The goal is a shear modulus of 14 GPa, within 3 GPa. The candidates are 10 crystals that contain yttrium. We calculate them one after the other with PET-OMat-S, using UPET. The table below shows the volume per atom for each candidate. These values come from earlier calculations.

\begin{tabular}{lr}
\hline
candidate & volume per atom (Å³) \\
\hline
Y2ZnPdSn4 (P4/mmm) & 23.0 \\
YBr3 (ReO3 type) & 43.5 \\
YMg (CsCl type) & 27.4 \\
YAl8Ru4 (I4/mmm) & 16.0 \\
Y2Sc2InN5 (R-3m) & 13.1 \\
YScV2O8 (I-4) & 11.5 \\
YSc2AlN4 (Cmmm) & 11.6 \\
TbYZn4 (P6/mmm) & 20.5 \\
YGa5N6 (Cm) & 12.8 \\
YSc2InN4 (Cm) & 12.7 \\
\hline
\end{tabular}

Which candidate comes next? For crystals that contain yttrium, earlier results help. A larger volume per atom there mostly means a lower shear modulus.

For YAl8Ru4, the first candidate, the shear modulus is 68 GPa. This is too high. So we pick a crystal with a larger volume per atom: YMg, with 27.4 Å³. It gives 22 GPa. The result is too high, so we go to a larger volume per atom. The next candidate is YBr3 (volume per atom 43.5 Å³). We get 14 GPa. This is the crystal we were looking for.